We search 14 crystals of space group C2 for a band gap of 4.435 eV, within 0.200 eV, running PBE in Quantum ESPRESSO for one candidate at a time. These calculations start from structures that had already been relaxed with PBEsol. The mean atomic masses of all candidates are available beforehand and listed here:

```
candidate   mean atomic mass (u)
HfTi2O6                    41.14
Sc4N3F3                    27.88
AuAsP2S7                   50.75
Si2Ge3SnN8                 36.06
ZrHfSn2Se8                 94.91
Co3W2Mo3                  104.04
TiSi3O8                    21.68
Al8CoCu3                   38.79
TiMoSi3Ge                  50.12
AuAsP2Se7                  80.60
ZrSi2GeO8                  29.00
HfTiO4                     48.39
AuAsP2O7                   40.53
LaYTaNbO8                  52.47
```

For crystals of space group C2, earlier results show that the band gap is mostly smaller where the mean atomic mass is higher. We let this guide the search. We start with Si2Ge3SnN8. Its band gap comes out as 1.984 eV. Because the result is too low, Sc4N3F3 is calculated next. Its mean atomic mass of 27.88 u is lower, and it yields 1.914 eV. With Sc4N3F3, the value moved the wrong way despite the guide, which shows that the mean atomic mass does not decide everything. We carry on. Because the result is too low, TiSi3O8 is calculated next. Its mean atomic mass of 21.68 u is lower, and it yields 4.524 eV. This is the crystal we were looking for, so the search ends here.